The aim is to find, among 9 elemental crystals, one with a Fermi velocity of 10.9 ×10⁵ m/s within 0.4 ×10⁵ m/s. Candidates are calculated one by one using PBE+D3(BJ) in CP2K. Each candidate's mean nearest-neighbour distance has already been calculated. The values are summarised in the table below.

\begin{tabular}{lrr}
\hline
candidate & structure & mean nearest-neighbour distance (Å) \\
\hline
Se & Pm-3m & 2.80 \\
As & Pm-3m & 2.70 \\
Sb & Pm-3m & 3.08 \\
Al & fcc & 2.81 \\
Cs & fcc & 5.48 \\
Mg & hcp & 3.14 \\
Na & bcc & 3.56 \\
Sn & fcc & 3.38 \\
Ca & fcc & 3.88 \\
\hline
\end{tabular}

For elemental crystals, earlier calculations indicate that a lower Fermi velocity mostly accompanies a larger mean nearest-neighbour distance. The candidates are ranked accordingly. First, Sb is calculated, giving 16.2 ×10⁵ m/s. The result lies above the target. We therefore move to a larger mean nearest-neighbour distance and try Ca (3.88 Å), which gives 4.2 ×10⁵ m/s. From the last two results, a linear estimate places the target at about 3.43 Å in mean nearest-neighbour distance. Among those left, Sn is nearest, with 3.38 Å, and returns 15.1 ×10⁵ m/s. The last two results, joined by a straight line, indicate a mean nearest-neighbour distance of around 3.57 Å. The closest candidate still available is Na (3.56 Å). Its result is 11.0 ×10⁵ m/s. This is the crystal the search was looking for, so it ends here.